Steering the volume per atom of KLaHfNbO6 (F-43m) with the pressure

This search looks for the pressure that gives KLaHfNbO6 (F-43m) a volume per atom of 13.19 Å³, within 0.02 Å³. Each run is a calculation with PBEsol in Quantum ESPRESSO. Runs were possible at a fixed set of values, namely 0, 1.5, 3 and 4.5 GPa.

The first run, at 0 GPa, gives 13.25 Å³. The result is too high. Basic physics says that pressure lowers the volume per atom. This makes 3 GPa the sensible next setting. It returns 13.05 Å³. Following a straight line through the last two points leads to about 0.9 GPa. The nearest setting on offer is 1.5 GPa, and it yields 13.15 Å³. The two neighbouring settings 0 GPa and 1.5 GPa enclose the target of 13.19 Å³. Yet neither result lands within the tolerance. There is no setting in between to try. The best available is 1.5 GPa, at 13.15 Å³. A linear estimate places the target near 0.9 GPa.